Finding the biaxial strain in the (0001) plane that gives MgTe (wurtzite) a prescribed maximum zone-centre phonon frequency without LO shift

At what biaxial strain in the (0001) plane does the maximum zone-centre phonon frequency without LO shift of MgTe (wurtzite) come to 261 cm⁻¹? A result within 1 cm⁻¹ is accepted, and each run is made with MACE-MPA-0+D3(BJ) in MACE. The settings at which a calculation may be performed are restricted to -1.5, -0.75, 0, +0.75 and +1.5 %.

A starting value of 255 cm⁻¹ is obtained at 0 %. A value below the target is obtained, and a second point is needed to see the trend. At -0.75 %, the result is 261 cm⁻¹. This value is accepted, as it lies within the tolerance of the target.